The search covers 10 crystals that contain antimony. Sought: a Debye temperature of 231.3 K within 5.0 K, calculated with PBEsol in VASP, one candidate per run.

Volume per atom of each candidate, from earlier calculations:

\begin{tabular}{lr}
\hline
candidate & volume per atom (Å³) \\
\hline
Al3GaSbAs3 (R3m) & 24.4 \\
Al2GaIn3Sb6 (P-4m2) & 31.7 \\
AlIn2Sb3 (P3m1) & 32.8 \\
AlGaInSb3 (P3m1) & 30.8 \\
Ga4B2Sb3As3 (P3m1) & 22.4 \\
Ga5SbAs2P2 (I-4m2) & 22.7 \\
Al5Sb2As2P (Cm) & 24.7 \\
BeSnSb2 (I-42d) & 27.7 \\
GaAlSb2 (Pmc2\_1) & 28.9 \\
La4SbP3 (Pm-3m) & 28.5 \\
\hline
\end{tabular}

Earlier results for crystals that contain antimony show that a larger volume per atom mostly goes with a lower Debye temperature. This guides the choice of the next candidate.

Starting with La4SbP3, the Debye temperature comes out as 293.1 K. The result is too high. The next candidate is AlIn2Sb3, with a larger volume per atom of 32.8 Å³. It gives 216.9 K. Linear estimate from the last two results: volume per atom about 32.0 Å³. Closest remaining candidate Al2GaIn3Sb6 (31.7 Å³) gives 226.8 K. That matches the target within tolerance. The search ends with this crystal.